Which biaxial strain in the (0001) plane brings the density of LaCoO3 (R-3c) to 7.50 g/cm³, give or take 0.01 g/cm³? The calculations below, done with r2SCAN in VASP, settle it. As for the grid, it covers -1, -0.5, 0, +0.5 and +1 % and nothing in between, since no other settings could be run.

Starting at 0 %, the result is 7.40 g/cm³. The value so far is too low. Since stretching a crystal usually lowers its density, the next setting to try is −0.5 %, which gave 7.45 g/cm³.

A straight line through the last two runs reaches the target at about −1.00 %. The nearest available setting is −1 %, which gives 7.49 g/cm³. Close enough: the result is within tolerance, and three runs were needed in total.